### SrSnO3 (cubic perovskite): adjusting strain along [001] under uniaxial stress to reach a given uniaxial stress

At what strain along [001] under uniaxial stress does the uniaxial stress of SrSnO3 (cubic perovskite) reach 2.211 GPa, within 0.500 GPa? We answer this with PBE calculations in VASP 6.6.1. We can carry out calculations at -2, -1, +1 and +2 %, and at no other settings.

The first run, at +2 %, gives 4.403 GPa.

More stretching needs more tensile stress, as is well established. With the value too high, the search moves to -1 % and obtains -2.557 GPa.

Linearly, the target should lie near +1.1 %. The closest setting available is +1 %, and it gives 2.307 GPa.

That meets the tolerance, and the search finishes after three runs.